**A target band gap among crystals that contain oxygen**

Among 12 crystals that contain oxygen, we look for one with a band gap of 4.5 eV, within 0.1 eV. The band gap is calculated for one candidate at a time with LDA in SIESTA. Before these calculations, each structure was relaxed with another method, PBE.

Each candidate comes with a known mean atomic mass, as listed here.

| candidate | mean atomic mass (u) |
|---|---|
| SrZrNb2O8 (C2) | 41.1 |
| Ba2TiSnO6 (P4/mmm) | 53.7 |
| KW3O9 (P6mm) | 56.5 |
| CsW2O6 (Fd-3m) | 66.3 |
| Sr3ZrSn2O9 (P-3m1) | 49.0 |
| MgZn4CdO6 (Cm) | 41.2 |
| MgZnO2 (R-3m) | 30.4 |
| TaO2 (rutile) | 71.0 |
| CaCO3 (Pnma) | 20.0 |
| MgO (wurtzite) | 20.2 |
| Ba2MnO3 (C2/c) | 62.9 |
| Ni2PbAs2H2O10 (C2/m) | 37.4 |

The choice of candidates is guided by what earlier results show for crystals that contain oxygen: a higher mean atomic mass usually comes with a smaller band gap. The first candidate is MgO, whose band gap comes out at 3.2 eV. Too low, so we move to a lower mean atomic mass. The choice is CaCO3, whose mean atomic mass is 20.0 u, and its result is 4.5 eV. CaCO3 meets the target with 4.5 eV, after two runs.